We look for the strain along a shortest lattice vector under uniaxial stress at which AgBiCl4 (single layer) has a band gap of 1.354 eV, within 0.010 eV, using LDA in FLEUR. The structures used here come from an earlier relaxation with PBEsol. Only the settings 0, +1, +2 and +4 % are available for runs.

The first run, at 0 %, gives 1.563 eV.

An extreme setting was used first, and the result was too high. The remaining candidates all lie on one side of it. Next is +1 %, with a result of 1.504 eV.

A linear estimate from the last two runs puts the target near +3.5 %. We run at +4 %, the closest setting available, and get 1.349 eV.

The result lies within the tolerance, and the search is done after three runs.